Among 11 crystals that contain oxygen, we look for one with a band gap of 3.10 eV within 0.10 eV. The band gap is calculated for one candidate at a time with WC in GPAW 26.7.0. All crystal structures had previously been relaxed using rev-vdW-DF2.

The candidates and their known mean atomic masses are listed below.

```
candidate,structure,mean atomic mass (u)
MoSiAs2O8,Pm,33
RuBiO3,P4mm,72
CdPbO2,P4/nmm,88
BiFeO3,P4mm,63
As3H5O10,P-1,22
GeSnO2,P4/nmm,56
MgGeO2,P4/nmm,32
ZnPbO2,P4/nmm,76
WSiAs2O8,Pm,41
CdMoTeO6,P-42_1m,48
CuPbO2,P4/nmm,76
```

The choice of candidates is guided by earlier results for crystals that contain oxygen. In these, the band gap is mostly smaller when the mean atomic mass is higher.

Candidate 1 is ZnPbO2. Its band gap is 1.20 eV. This result is too low, so the next candidate should have a lower mean atomic mass. It is WSiAs2O8, with a mean atomic mass of 41 u, and gives 1.91 eV. The value lies below the target. The next choice is As3H5O10, with a lower mean atomic mass of 22 u. It gives 3.15 eV. The result agrees with the target of 3.10 eV within the tolerance. This crystal is the one looked for.